The question is this. At what pressure does the band gap of C (diamond) reach 4.10 eV, within 0.01 eV? We answer it with PBEsol calculations in VASP. We can only run the calculations at 0, 5, 10, 15 and 20 GPa.

To begin, we take 0 GPa. This yields 4.02 eV.

Starting at an extreme setting gave a value that was too low. Only one direction is now open. The next run uses 10 GPa and returns 4.07 eV.

From the last two runs, a linear estimate gives roughly 16.0 GPa. The closest setting we can use is 15 GPa. There the value is 4.10 eV.

That is close enough to 4.10 eV. The search stops after three runs.